### The substitution energy across tin-doped crystals that contain antimony and how to hit a target

To find which of 9 tin-doped crystals that contain antimony has a substitution energy of 0.47 eV within 0.06 eV, we run r2SCAN calculations in VASP, one candidate at a time.

The table below summarizes what earlier calculations give for the distance to the site's neighbours of each candidate.

\begin{tabular}{lrrr}
\hline
candidate & crystal structure & defect & mean distance to neighbours (Å) \\
\hline
BiSb3Te3S3 & – & Sn-doped, sheet, cell of 20 atoms & 2.891 \\
GeSb2Te4 & R-3m & Sn-doped, cell of 28 atoms & 3.054 \\
Al2GaInSb4 & Amm2 & Sn-doped, cell of 32 atoms & 2.900 \\
Ti3Sb & Pm-3n & Sn-doped, cell of 32 atoms & 2.933 \\
GaIn2Sb2As & P3m1 & Sn-doped, cell of 24 atoms & 2.730 \\
Nb6BiSb & Pm-3 & Sn-doped, cell of 32 atoms & 2.969 \\
Na3SbO4 & P-43n & Sn-doped, cell of 32 atoms & 1.967 \\
Ga3Sb2As & I-4m2 & Sn-doped, cell of 30 atoms & 2.637 \\
AlGa2SbAs2 & P3m1 & Sn-doped, cell of 24 atoms & 2.731 \\
\hline
\end{tabular}

For tin-doped crystals that contain antimony, a larger distance to the site's neighbours has mostly gone along with a lower substitution energy in earlier results. That trend guides which candidate to try.

The search opens with Sn-doped AlGa2SbAs2, and its substitution energy is 1.53 eV. Since the result is above the target, the next candidate should have a larger distance to the site's neighbours. We pick Sn-doped GeSb2Te4 (3.054 Å), which gives -0.55 eV. A linear estimate from the last two results points to a distance to the site's neighbours near 2.896 Å. The nearest remaining candidate is Sn-doped Al2GaInSb4, at 2.900 Å, which yields 0.97 eV. The last two results, joined by a straight line, suggest a distance to the site's neighbours of about 2.951 Å. The closest remaining match is Sn-doped Nb6BiSb, with 2.969 Å, giving 0.46 eV. It therefore matches the target of 0.47 eV, and the search is complete.